Matching a target Debye temperature among crystals of space group Pnnm

Question: which of 9 crystals of space group Pnnm reaches a Debye temperature of 520.26 K, within 10.00 K? Candidates are taken one by one and calculated with PET-MAD-S 1.6 in UPET 0.3.1.

Here are the mean nearest-neighbour distances of all candidates, taken from earlier calculations.

```
candidate  mean nearest-neighbour distance (Å)
FeSe2                                     2.37
Zn2C                                      2.03
RuSb2                                     2.65
ZrMoN2                                    2.24
NbMoN2                                    2.20
FeAs2                                     2.36
FeS2                                      2.20
RuMoN2                                    2.14
FeTe2                                     2.55
```

To choose among the candidates, we use what earlier results show for crystals of space group Pnnm: a larger mean nearest-neighbour distance mostly comes with a lower Debye temperature. For RuSb2, the first candidate, the result is 363.30 K. Since the value lies below the target, we take FeSe2, whose mean nearest-neighbour distance is smaller at 2.37 Å. Its result is 459.12 K. Below the target. Next is ZrMoN2, with a mean nearest-neighbour distance of 2.24 Å, which is smaller. The calculation gives 650.84 K. From the last two results, a straight line meets the target at a mean nearest-neighbour distance of roughly 2.33 Å. Among those left, FeAs2 is nearest with 2.36 Å, and its result is 525.28 K. That matches the target 520.26 K within the tolerance, and the search ends after four runs.